Searching crystals of space group Immm for a target mean nearest-neighbour distance

The aim is to find, among 9 crystals of space group Immm, a crystal whose mean nearest-neighbour distance is 2.508 Å within 0.040 Å. We use PBEsol in GPAW and calculate one candidate at a time. Each candidate's mean atomic mass is available in advance, as listed below.

| candidate | mean atomic mass (u) |
|---|---|
| Cr3B4 | 28 |
| LiGe | 40 |
| Al4Mo | 41 |
| Zr2HfTiO8 | 45 |
| MgPb2Se2S | 105 |
| InAgAu2Sn2 | 142 |
| KC | 26 |
| HfTi2SiO8 | 36 |
| Ca2AgPd2 | 80 |

For crystals of space group Immm, earlier results suggest that the mean atomic mass and the mean nearest-neighbour distance tend to rise together. That helps in choosing which candidate to try. Our first choice is MgPb2Se2S, with a result of 2.790 Å. Too high, so we pick a lower mean atomic mass. For Ca2AgPd2, with 80 u, we get 2.772 Å. We need a lower value, so we choose Al4Mo with its lower mean atomic mass of 41 u. It gives 2.528 Å. The search ends here, since this crystal is the one sought.